**A search among crystals that contain magnesium for a given effective hole mass**

A search was undertaken among 15 crystals that contain magnesium for an effective hole mass of 1.261 mₑ, within 0.030 mₑ. Candidates are treated individually, with PBE+D3(BJ) in Quantum ESPRESSO 7.5.

The table below records the minimum direct gap of the candidates, taken from earlier calculations.

```
candidate          minimum direct gap (eV)
MgSn5O6 (Pm)                           1.9
Mg2IBr3 (P3m1)                         3.0
MgZnCl4 (C2/m)                         4.5
MgCd2SnO4 (Amm2)                       0.6
Mg4H2O5 (P-3m1)                        4.5
Mg2BrCl3 (P3m1)                        4.6
MgSn3O4 (Pmm2)                         1.8
Mg2Br3Cl (P2/m)                        4.6
MgI2 (CdI2 type)                       3.8
MgO (rock salt)                        4.8
MgAl2Se2S2 (R-3m)                      2.3
MgS (rock salt)                        4.0
MgZnBrN (R3m)                          1.3
Li2MgO2 (P-3m1)                        5.3
MgPb3I8 (P2/m)                         2.5
```

Earlier results for crystals that contain magnesium show that those with a larger minimum direct gap mostly have a larger effective hole mass, and this guides the choice of candidates. The search started from MgO, for which the calculated effective hole mass is 0.869 mₑ. The last result is too low, so a crystal with a larger minimum direct gap was taken next: Li2MgO2, with a minimum direct gap of 5.3 eV. It gave 1.263 mₑ. This crystal is therefore the one sought, and the search is concluded after two runs.